Finding the pressure that gives GaInP2 (P3m1) a chosen band gap

We want to find the pressure at which GaInP2 (P3m1) has a band gap of 0.524 eV, give or take 0.004 eV. To do so, we run calculations with LDA in FLEUR. The atomic positions and cell shapes come from an earlier relaxation with PBEsol, a different method from the one used for the values themselves. It helps to keep in mind that the calculations cover just 0, 0.5, 1 and 1.5 GPa, and nothing beyond these settings.

Starting at 1 GPa, the calculation returns 0.554 eV. Since the result lies above the target and one run says nothing about the trend, a second run follows at 0.5 GPa. The result is 0.525 eV. This result is within the tolerance, which brings the search to an end.